### Crystals that contain ruthenium screened by formation energy

Starting from 10 crystals that contain ruthenium, candidates were calculated one by one with PBE in VASP 6.6.1 to find one with a formation energy of −0.32 eV/atom, within 0.06 eV/atom. The mean atomic mass was available for all candidates before the search and is shown in the following table.

```
candidate  structure  mean atomic mass (u)
IrRu2MoO8       Pmmm                 51.53
TiRuSi2       P4/mmm                 51.28
IrRuW2O10         Cm                 58.64
NiPtRu2         P4mm                113.98
RuSnPb2O6     P4/mmm                 73.02
SrRu2PbO6      Fm-3m                 59.30
LaYRu6Sn4     P6/mmm                109.09
BaRu2Bi2      I4/mmm                151.49
CoNi2Ru        F-43m                 69.35
TiRu2W        P4/mmm                108.46
```

For crystals that contain ruthenium, earlier results indicated that the formation energy is mostly higher where the mean atomic mass is higher. This was used to pick candidates.

First, IrRu2MoO8 was calculated, giving −1.19 eV/atom. The value fell short of the target, so the search moved to a higher mean atomic mass, taking TiRu2W (108.46 u). It gave −0.25 eV/atom. Being too high, this pointed to a crystal with a lower mean atomic mass. The choice was RuSnPb2O6, with 73.02 u, and it gave −1.12 eV/atom. The search closed without a result. From the values obtained and the rule that guided the choice of candidates, the mean atomic mass sought lay between 73.02 u and 108.46 u. Of the candidates still untried, none fell between these limits. Among the crystals computed, TiRu2W was closest, at −0.25 eV/atom.